Target: a volume per atom of 20.540 Å³ for ZrSiTe (P4/nmm), within 0.030 Å³. Setting: biaxial strain in the (100) plane. Method: LDA in CP2K 2026.2. Calculations are available only at -0.5, 0, +0.5 and +1 %.

A first run at 0 % yields 20.479 Å³. Because stretching a crystal usually gives it more volume, a result that is too low points to +1 %. That setting gives 20.778 Å³.

Since the target lies between the runs at 0 % and +1 %, we choose +0.5 %. It gives 20.623 Å³. No setting meets the tolerance. The target of 20.540 Å³ lies between the results for 0 % and +0.5 %, two neighbouring settings. The closer one is 0 %, with 20.479 Å³. A straight line between the two results reaches the target near +0.21 %.